Among 9 crystals that contain arsenic, one with a density of 4.81 g/cm³, within 0.06 g/cm³, was sought. The density was calculated for one candidate at a time with the unnamed plane-wave code at the PBE level. The mean atomic mass was available for every candidate in advance and is tabulated below.

```
candidate    structure  mean atomic mass (u)
TaNb2AsO10        Amm2                  43.0
Ga4Sb3As          Amm2                  89.9
GaInSbAs        P222_1                  95.3
Al5GaAs6          C2/m                  54.5
AlGa4Sb3AsP         Cm                  77.7
Li2BiAsF12         P-1                  32.9
Al2SbAs          P-4m2                  62.7
K2NaInAs2         Ibam                  61.0
MgIn2As2          R-3m                  80.8
```

For crystals that contain arsenic, it was found earlier that the density is mostly higher where the mean atomic mass is higher. This trend is used in selecting candidates.

1. The first candidate was TaNb2AsO10, for which a density of 4.37 g/cm³ was obtained.
2. The value falls short of the target. Accordingly, Al5GaAs6, whose mean atomic mass is higher at 54.5 u, was calculated next and yielded 4.81 g/cm³.

This crystal meets the tolerance and is recorded as the result of the search, which required two runs.